## Crystals of space group Pm and the search for a wanted minimum direct gap

Which of 13 crystals of space group Pm has a minimum direct gap of 4.942 eV, within 0.100 eV? We calculate the minimum direct gap with PBE0 in VASP 6.6.1, one candidate at a time. The crystal structures used here come from an earlier relaxation with PBE. Each candidate comes with a known mean atomic mass, listed here.

<table>
<tr><th>candidate</th><th>mean atomic mass (u)</th></tr>
<tr><td>YAl2BN4</td><td>26</td></tr>
<tr><td>YAlB2N4</td><td>24</td></tr>
<tr><td>MgZn2CdTe4</td><td>97</td></tr>
<tr><td>Y3Sc4InN8</td><td>42</td></tr>
<tr><td>In4Te2SeS</td><td>103</td></tr>
<tr><td>RbNaH2O2</td><td>24</td></tr>
<tr><td>Ga2B2Sb2AsP</td><td>64</td></tr>
<tr><td>AlIn5As4P2</td><td>80</td></tr>
<tr><td>AlInB2N4</td><td>27</td></tr>
<tr><td>BaSrTi2O6</td><td>42</td></tr>
<tr><td>Zn3PbTeSe2S</td><td>90</td></tr>
<tr><td>Ta3VO10</td><td>54</td></tr>
<tr><td>TaNbO5</td><td>51</td></tr>
</table>

The choice of the next candidate follows a trend seen in earlier results for crystals of space group Pm: a higher mean atomic mass mostly comes with a smaller minimum direct gap. The search starts with In4Te2SeS. Its minimum direct gap is 2.425 eV. Since the result falls short of the target, the next candidate has a lower mean atomic mass. We take BaSrTi2O6 (42 u) and find 4.872 eV. The result meets the target of 4.942 eV, so this crystal is the one sought.